Goal: find the strain along [010] under uniaxial stress at which the transverse strain of Si2CO6 (C2) reaches 0.284 %, within 0.060 %. Calculations with LDA in VASP answer this. Calculations are available at -2.4, -1.2, +1.2 and +2.4 % and at no other settings.

At +1.2 % the result is -0.325 %. Current result too low, and a crystal that is stretched in one direction usually shrinks across it, so the search moves to -2.4 %. Result: 0.621 %. A straight line through the last two runs reaches the target at about -1.1 %. The nearest available setting is -1.2 %, which gives 0.311 %. Close enough to 0.284 %, and the search stops here.